The linear thermal expansion coefficient at 300 K of crystals of two elements and the search for a given value

Among 11 crystals of two elements, I looked for one with a linear thermal expansion coefficient at 300 K of 11.4 ×10⁻⁶/K, within 0.4 ×10⁻⁶/K, calculating the linear thermal expansion coefficient at 300 K with PET-OMAD-S in UPET 0.3.1 for one candidate at a time.

Earlier calculations provide the Debye temperature for all of the candidates, which I list here.

```
candidate     structure  elastic Debye temperature (K)
BN          zinc blende                        1775.31
MoP             WC type                         531.03
CaSe          rock salt                         322.84
ZrTe            WC type                         331.87
VPt                Pmma                         394.18
Ga2Ru              Fddd                         408.09
MoP           NiAs type                         560.61
NbSb2              C2/m                         327.64
Ca2Pb      antifluorite                         175.56
VMo3              Fm-3m                         401.24
AgPd3        Cu3Au type                         258.85
```

In earlier results for crystals of two elements, the Debye temperatures and linear thermal expansion coefficients at 300 K mostly move in opposite directions, a higher Debye temperature going with a smaller linear thermal expansion coefficient at 300 K. I used this when choosing among the candidates.

Starting with CaSe, I obtained a linear thermal expansion coefficient at 300 K of 15.1 ×10⁻⁶/K. This value is too high. A higher Debye temperature was called for, so I chose MoP (WC type), at 531.03 K, which gave 6.4 ×10⁻⁶/K. On a straight line through the two latest results, the target corresponds to a Debye temperature of about 411.38 K. Among the remaining crystals, Ga2Ru is closest at 408.09 K. It gave 11.5 ×10⁻⁶/K. This is the crystal I was looking for, so the search ends here.